For ZnCdSeS (R3m), a mean nearest-neighbour distance of 2.4292 Å is targeted, with a tolerance of 0.0010 Å. The biaxial strain in the (0001) plane is varied, and each setting is calculated with PBEsol in the unnamed plane-wave code. The available runs cover the settings -1, -0.5, 0, +0.5 and +1 %. No other setting can be run.

A first calculation is made at +1 %. It yields 2.4484 Å.
The last result was too high. The correction follows from the fact that stretching a crystal usually moves its atoms apart. The next run was made at 0 %. This gave 2.4384 Å.
Following a straight line through the two latest results, the target should lie near -0.92 %. The run is made at -1 % and yields 2.4285 Å.
The target was 2.4292 Å, and this result lies within the tolerance. The search therefore ends.